Here the task is to tune the biaxial strain in the (100) plane until the mean nearest-neighbour distance of Na4Tl3Cd (P-4m2) is 3.24 Å, within 0.01 Å. The runs are done with PBE in Quantum ESPRESSO 7.5. The available runs cover -3, -2, -1 and 0 %, and no other settings.

We start at 0 % and get 3.28 Å.

At this point the result is too high, and stretching a crystal usually moves its atoms apart. The search therefore continues with -1 %, which yields 3.24 Å.

This lies within the tolerance of the target, so no further runs are needed.